The aim is to find a crystal among 11 crystals of three elements whose volume per atom is 17.444 Å³, accurate to 0.600 Å³. Candidates are run one at a time with PW91 in VASP. We already have the mean atomic mass for all the candidates. It is given in the table below.

```
candidate  structure  mean atomic mass (u)
SiGe3O8         P2/m                 31.16
LiRhO2          R-3m                 35.46
Nb6AlIn         Pm-3                 87.40
NiPtAs4       P2_1/c                 92.24
LaAlGe        P4/nmm                 79.51
KYS2            R-3m                 48.03
GaInAs2       P4/mmm                 83.60
TaRu3W4       P4/mmm                152.44
Co2AgRh         P3m1                 82.16
AlCo2Mo       P4/mmm                 60.20
AlB2N3         I-4m2                 15.10
```

Among crystals of three elements, a higher mean atomic mass has mostly gone with a larger volume per atom in earlier results. We use this to choose the next candidate.

1. For AlB2N3, the first candidate, the calculated volume per atom is 7.388 Å³.
2. Since the value is too low, a crystal with a higher mean atomic mass comes next. That is Co2AgRh, at 82.16 u, and it yields 13.569 Å³.
3. This is below the target, so we move to a crystal with a higher mean atomic mass, namely NiPtAs4 (92.24 u), which gives 17.538 Å³.

This crystal is the one sought, which ends the search after three runs.